### Finding the pressure at which Ba2SrO3 (Cmcm) reached the lattice parameter b we wanted

We used the unnamed code with r2SCAN+D3(BJ)+SOC to work out which pressure gave Ba2SrO3 (Cmcm) a lattice parameter b of 6.2233 Å, allowing 0.0070 Å either way. Only the settings 0, 1.5, 3, 4.5 and 6 GPa are admissible for the calculations.

At 0 GPa, the starting point, the calculation gave 6.3679 Å. At this point the value was too high. We knew that pressure usually shortens the lattice parameters, so we moved to 1.5 GPa, which gave 6.3242 Å. The linear estimate from the last two runs put the target at about 5.0 GPa, so we went to 4.5 GPa, the nearest available setting. That gave 6.2461 Å. From the last two runs, a linear estimate gave about 5.4 GPa. We could not run exactly there, so we took 6 GPa and got 6.2105 Å. The target, 6.2233 Å, fell between the results for 4.5 GPa and 6 GPa, two settings right next to each other. Neither result was close enough, so the search stopped there. The best we had was 6 GPa, at 6.2105 Å. Interpolating linearly, we estimated that the target lay at about 5.5 GPa.